## Finding the biaxial strain in the (100) plane at which Fe6Co5Ni (Cmmm) reaches a target mean nearest-neighbour distance

At which biaxial strain in the (100) plane does the mean nearest-neighbour distance of Fe6Co5Ni (Cmmm) reach 2.463 Å, within 0.001 Å? Calculations with PBE in VASP answer this. Runs can only be done at -1, 0, +1 and +2 %. Nothing in between is available.

The first run, at 0 %, gives 2.457 Å.

So far the result is too low. It is known that stretching a crystal usually moves its atoms apart. This points to +2 % as the next setting, and it gives 2.471 Å.

A straight line through the two latest runs crosses the target at about +0.9 %. The run at +1 %, nearest to this, gives 2.463 Å.

This meets the tolerance, which ends the search after three runs.

All runs from this section appear below in the order of calculation.

```
strain (%)  mean nearest-neighbour distance (Å)
0                                         2.457
2                                         2.471
1                                         2.463
```